Here the task is to find, among 12 crystals that contain carbon, a crystal with a minimum direct gap of 5.90 eV, within 0.20 eV. The minimum direct gap is calculated in Quantum ESPRESSO with PBEsol, candidate by candidate.

From earlier calculations, the mean nearest-neighbour distances of the candidates are as follows.

```
candidate  structure  mean nearest-neighbour distance (Å)
GeC              R3m                                 1.97
Zr2CN4         P-3m1                                 1.72
SiCO4          F-43m                                 1.41
ZrSnC2         P-4m2                                 2.18
ZrSi3C4         Amm2                                 1.92
BaCO3            R3m                                 1.58
Si4PbC5          I-4                                 1.92
RbSrCO3F       P-6m2                                 1.84
GeSiC2         P-4m2                                 1.91
B2SeC          I-42d                                 1.77
InSiCN          P3m1                                 1.90
BaCO3            R32                                 1.57
```

Previous results for crystals that contain carbon show mean nearest-neighbour distance and minimum direct gap mostly moving in opposite directions, those with a larger mean nearest-neighbour distance having a smaller minimum direct gap. This guides the selection.

First, GeSiC2 is calculated. Its minimum direct gap comes out as 1.75 eV. The value falls short of the target, so the search moves to a smaller mean nearest-neighbour distance, taking SiCO4 (1.41 Å). Its result is 5.87 eV. It is thus the crystal that was looked for.